## Worked example: the biaxial strain in the (10-10) plane at which SiC (P6_3mc) reaches a given in-plane stress

At what biaxial strain in the (10-10) plane does the in-plane stress of SiC (P6_3mc) reach 7.7 GPa, to within 2.0 GPa? We answer this with calculations using PBE in the unnamed code. The calculations can be carried out only at the following settings: -3, -1.5, +1.5 and +3 %.

The opening run is made at −1.5 %, and it returns −8.4 GPa. As the current value is too low and more stretching needs more tensile stress, the search moves to +3 %. This gives 14.4 GPa. A linear estimate from the last two runs puts the target at roughly +1.7 %. The nearest setting we can use is +1.5 %, and there the result is 7.6 GPa. This is within the tolerance, so the search stops here.